This entry determines the biaxial strain in the (0001) plane at which WMoS4 (P-6m2) attains a mean nearest-neighbour distance of 2.4032 Å, within a tolerance of 0.0010 Å. The calculations use PBE+D3(BJ) and were run in GPAW. Calculations can be performed only at the following settings: -1, 0, +1 and +2 %.

Starting at +2 %, one obtains 2.4173 Å.

At this stage the result is too high. It is known that stretching a crystal usually moves its atoms apart, and the search therefore moves to 0 %, where the value is 2.4035 Å.

The deviation from the target is within the tolerance, and the search ends here.